Which of 11 crystals of space group Cmc2_1 that contain selenium has a lattice parameter c of 7.276 Å, within 0.030 Å? We calculate the lattice parameter c for one candidate at a time, using r2SCAN in the unnamed code.

We start from what is known. The following table lists the mean atomic mass of each candidate.

| candidate | mean atomic mass (u) |
|---|---|
| Mg2ZnSe2S | 50.67 |
| Mg2CdSeS2 | 50.69 |
| Zn2CdSeS2 | 64.38 |
| Cd3TeSe2 | 103.80 |
| CdHg2Se2S | 117.27 |
| Ag2SnSeS2 | 79.59 |
| Cu2GeSe2S | 64.95 |
| Ag2SiSe3 | 80.12 |
| Ag2SnTe2Se | 111.44 |
| CdHg2SeS2 | 109.45 |
| LaTaSe4 | 105.96 |

Among crystals of space group Cmc2_1 that contain selenium, a higher mean atomic mass has mostly gone with a larger lattice parameter c in earlier results. This helps us decide which candidate to try.

The first candidate is Mg2CdSeS2, which gives 6.667 Å. We are below the target, so the next crystal should have a higher mean atomic mass. Cd3TeSe2 fits, with 103.80 u, and gives 7.250 Å. We are now within the tolerance, so this is the crystal the search was meant to find.